Search over share of As replaced by P for a chosen lattice parameter a in CaAs3 (C2/m)

The lattice parameter a of CaAs3 (C2/m) is to be brought to 8.82 Å, within 0.02 Å, by adjusting the share of As replaced by P. Each setting is calculated with r2SCAN using VASP. Calculations are available only at the following settings: 0, 16.7, 66.7, 83.3 and 100 %.

The search begins at 100 %, which gives 8.66 Å. With the first value too low at an end of the available range, all remaining settings lie on one side of it. Next comes 66.7 %, at which the result is 8.81 Å. This value is acceptable, being within the tolerance, and the search concludes with two runs in all.